At which biaxial strain in the (001) plane does the band gap of SiGe (zinc blende) reach 0.29 eV, within 0.01 eV? Calculations with PBE in FLEUR answer this. The structures were relaxed with a different method, PBEsol, before these calculations. A run can be set up at -2.4, -1.6, -0.8 and 0 %, but not at any other setting.

A first run at 0 % gives 0.58 eV. The result of the first run, taken at an end of the available settings, is too high. This leaves the settings on one side only. With -0.8 %, the calculation gives 0.48 eV.

A linear estimate from the last two runs points to about -2.32 %. The closest setting on offer is -2.4 %. It gives 0.29 eV. That lies within the tolerance around the target of 0.29 eV. The search stops here.